For NbCr2 (cubic Laves), the biaxial strain in the (111) plane was sought at which the volume per atom equalled 13.774 Å³ to within 0.020 Å³. The volume per atom was calculated with PET-OMat-S using UPET 0.3.1. The calculations were restricted to -2, -1, 0, +1 and +2 %, and no other settings were available.

The initial setting was 0 %, for which 14.001 Å³ was obtained.
The current value was too high, and because stretching a crystal usually gives it more volume, the search turned to the side this implied. At -2 % the result was 13.771 Å³.
The value was within the tolerance, so the search concluded after two runs.